The question is at which pressure the volume per atom of Sn (Pm-3m) reaches 25.7 Å³, within 0.2 Å³. We answer it with PET-OMat-S calculations in UPET. The set of possible runs is limited to 0, 2, 4 and 8 GPa.

Our first setting is 0 GPa, and it gives 29.4 Å³. The value so far is too high. We know that pressure lowers the volume per atom, so the next setting should lie on the side that corrects this. That points to 4 GPa, which gives 27.2 Å³. Using a straight line through the two latest runs, we'd expect the target at about 6.7 GPa. We run the nearest setting, 8 GPa, and get 25.7 Å³. Since this is within the tolerance of the target value, there is no need for another run.